## Picking one crystal from crystals that contain tantalum by its band gap

Among 9 crystals that contain tantalum, one with a band gap of 4.3 eV, within 0.2 eV, is sought. Each candidate gets its own HSE06 calculation in VASP. These calculations use structures previously relaxed with PBEsol. Each candidate is listed with its mean atomic mass, which is already known.

```
candidate  structure  mean atomic mass (u)
LaTaO4          Cmmm                  64.0
Ta2NbVO8        Pmmm                  52.8
ZrTaCN        P4/mmm                  74.5
K2TaPO6        Fm-3m                  38.6
TaNbO5            Cm                  50.6
Li2TaNbS6         R3                  48.0
TaBiTe4       Pmn2_1                 150.1
LiTa2CuO6        R32                  52.8
TaNbO5          Pmm2                  50.6
```

Among crystals that contain tantalum, a higher mean atomic mass has mostly gone with a smaller band gap in earlier results, so that guides which candidate to try.

A first calculation for Li2TaNbS6 gives 1.7 eV. That is below the target, so the next candidate should have a lower mean atomic mass: K2TaPO6, whose mean atomic mass is 38.6 u. It gives 4.4 eV. The search ends here, with this crystal as the answer.